The question here is which strain along [110] under uniaxial stress brings the uniaxial stress of Fe6Ni5Pt (P4/mmm) to 1.173 GPa within 0.200 GPa. It is answered with PBE calculations in VASP. The choice is limited to -1.6, -0.8, +0.8 and +1.6 %, because runs were possible only at these settings.

The search begins at +1.6 %, and the result there is 2.197 GPa. Up to this point the value was too high. It is known that more stretching needs more tensile stress, so the search moved to -0.8 % and obtained -1.079 GPa. A straight line through the last two runs reaches the target at about +0.85 %. The nearest available setting is +0.8 %, which gives 1.106 GPa. The difference from the target is within the tolerance, and the search was complete after three runs.